# Adjusting share of Se replaced by S to reach a set lattice parameter b for Sc2Sb2Te3Se3 (single layer)

The share of Se replaced by S is sought at which Sc2Sb2Te3Se3 (single layer) has a lattice parameter b of 7.1526 Å (tolerance 0.0060 Å). Runs are done with PET-OMat-S in UPET 0.3.1. Calculations are restricted to the settings 0, 33.3, 66.7, 83.3 and 100 %.

A first run at 83.3 % gives a value of 7.1754 Å. The result lies above the target. A second run at 33.3 % is made to find the direction and yields 7.2318 Å. Since the last step increased the deviation, the search switches to 100 %, which yields 7.1499 Å. This agrees with the target within tolerance, which ends the search.